Finding the pressure that gives GaN (wurtzite) the wanted maximum zone-centre phonon frequency without LO shift

At which pressure does the maximum zone-centre phonon frequency without LO shift of GaN (wurtzite) reach 712.2 cm⁻¹, within 3.0 cm⁻¹? I answer this question with PBEsol calculations in VASP 6.6.1. The settings at which I am able to carry out runs are 0, 4, 8 and 12 GPa.

I start with a run at 0 GPa and obtain 677.1 cm⁻¹. My first run used a setting at the end of the range, and its value came out too low. Only settings on one side remain, so I try 8 GPa next, which gives 712.5 cm⁻¹. This result lies within the tolerance of the target value, so no further run is needed.